r2SCAN+D3(BJ) calculations in VASP 6.6.1 are used to find the pressure at which GaBN2 (P-6m2) has a band gap of 1.21 eV, to within 0.02 eV. Calculations can be done at 0, 1, 2, 3 and 4 GPa only.

The first run, at 0 GPa, gives 1.67 eV. With the first run at one end of the range and its value too high, there is only one direction left to search. 2 GPa comes next and yields 1.41 eV. From a linear estimate, the target lies at about 3.5 GPa. Running the nearest setting, 4 GPa: 1.21 eV. That is near enough to 1.21 eV, so the search ends after three runs.